Among 12 crystals of space group R3m, one with an effective hole mass of 0.27 mₑ is sought. The tolerance is 0.03 mₑ. Calculations run one by one with VASP 6.6.1 and LAK. The structures used here come from an earlier relaxation with PBEsol. Earlier calculations give the band gap of each candidate. The table lists these values.

| candidate | band gap (eV) |
|---|---|
| Al5SbAs2P2 | 0.77 |
| MgZn3Cd3Se7 | 1.80 |
| Mg5SeS4 | 3.81 |
| MnZn4Se5 | 1.44 |
| AlGa3P4 | 2.26 |
| Rb2TeBr3Cl3 | 2.45 |
| ScInN2 | 1.98 |
| InAlN2 | 1.58 |
| Cs2GeSnI6 | 0.30 |
| Zn5SeS4 | 2.67 |
| Sc2AlIn2N5 | 1.68 |
| Y2Ni2BiSb | 0.48 |

Earlier results for crystals of space group R3m show a trend. Those with a larger band gap mostly have a larger effective hole mass. This guides the choice of candidate.

The calculation for Zn5SeS4 comes first. Its effective hole mass is 0.48 mₑ. The value is too high. The search moves to a smaller band gap. For AlGa3P4, with 2.26 eV, the result is 0.29 mₑ. With this result the search is complete after two runs. This crystal is the answer.